Runs with PBE in Quantum ESPRESSO are to find the pressure at which the volume per atom of LaLuAl2O6 (P4/mmm) is 10.358 Å³, within 0.010 Å³. Only 0, 1.5, 3 and 4.5 GPa are available as settings.

First run at 4.5 GPa: 10.241 Å³.
Value too low. Because pressure lowers the volume per atom, the search moves to 1.5 GPa. Result: 10.389 Å³.
Between 1.5 GPa and 4.5 GPa the target is crossed. Next 3 GPa, giving 10.314 Å³.
No match. The target of 10.358 Å³ sits between the results for the adjacent settings 1.5 GPa and 3 GPa, both outside tolerance. 1.5 GPa is closest with 10.389 Å³. A straight line between the two results meets the target at roughly 2.1 GPa.

Each run made so far appears below, in the order it was made.

| pressure (GPa) | volume per atom (Å³) |
|---|---|
| 4.5 | 10.241 |
| 1.5 | 10.389 |
| 3 | 10.314 |